# Selecting by effective electron mass among crystals of space group F-43m

The task is to identify, from 12 crystals of space group F-43m, a crystal whose effective electron mass equals 0.26 mₑ within 0.01 mₑ. I proceed candidate by candidate, calculating the effective electron mass with PBE in SIESTA. The atomic positions and cell shapes are those obtained by an earlier relaxation with PBEsol.

The table below gives the minimum direct gap for each candidate, as obtained in earlier calculations.

```
candidate,minimum direct gap (eV)
LiLu4AlSe8,0.6
ZnGa4CdO8,2.1
MgZnIn4O8,1.7
MgAl4CdO8,3.7
InAlSb2,0.7
MgZnGa4O8,3.1
AlInP2,1.3
AlInAs2,0.8
MgZnAl4O8,4.6
MgSc4ZnO8,3.7
LiLu4AlS8,1.0
BaSrZrPbO6,2.4
```

Earlier results for crystals of space group F-43m show that those with a larger minimum direct gap mostly have a larger effective electron mass. I use this to guide the choice of the next candidate. The search starts with MgAl4CdO8. Its effective electron mass is 0.34 mₑ. As the value is too high, I went on to MgZnGa4O8, whose minimum direct gap of 3.1 eV is smaller. The calculation gives 0.26 mₑ. This is the crystal I was looking for, so the search ends here, after two runs.